This section determines the pressure that brings the mean nearest-neighbour distance of InAlSb2 (R3m) to 2.7148 Å within 0.0020 Å. The calculations use MACE-MPA-0 in MACE. Our calculations admit no settings other than 0, 0.5, 1, 1.5 and 2 GPa.

We start the search at 1.5 GPa, which gives 2.6978 Å. The value so far is too low. Since pressure usually brings the atoms closer together, the next run moves to 0.5 GPa, which gives 2.7152 Å.

Here the result reaches the target of 2.7148 Å within the tolerance, and the search ends. An interpolation between the runs puts the exact value of 2.7148 Å near 0.523 GPa.